SrTiO3 (I4/mcm): finding the right biaxial strain in the (110) plane for a target volume per atom

Take SrTiO3 (I4/mcm). Which biaxial strain in the (110) plane gives it a volume per atom of 12.100 Å³, to within 0.020 Å³? We'll find out by running HSE06 in VASP. The choices are -0.75, 0, +0.75 and +1.5 %. Those are the only settings we can run.

Start with 0 %. It comes out at 11.839 Å³. So far the value is too low. We know that stretching a crystal usually gives it more volume. So the next setting is +1.5 %. It gives 12.086 Å³. That is inside the tolerance. We end the search after two runs.